## Finding the share of Si replaced by Ga that sets the distance to the site's neighbours of SiGeC (C2/m)

We wish to know the share of Si replaced by Ga at which the distance to the site's neighbours of SiGeC (C2/m) comes to 1.9143 Å, give or take 0.0050 Å. Calculations with PET-OMAD-S, carried out in UPET 0.3.1, will settle the question. The calculations can be carried out only at the following settings: 0, 8.33, 12.5 and 25 %.

The opening run is made at 12.5 %, and it returns 2.0047 Å. The value is above the target. One run alone does not show the direction to move in, so we try 25 % next and obtain 2.0051 Å. This was a step in the wrong direction. A run at 8.33 %, on the other side, returns 1.9947 Å. The last step went the right way but not far enough, so we go further, to 0 %. This gives 1.9119 Å. That result is close enough to the target of 1.9143 Å, and the search ends after four runs.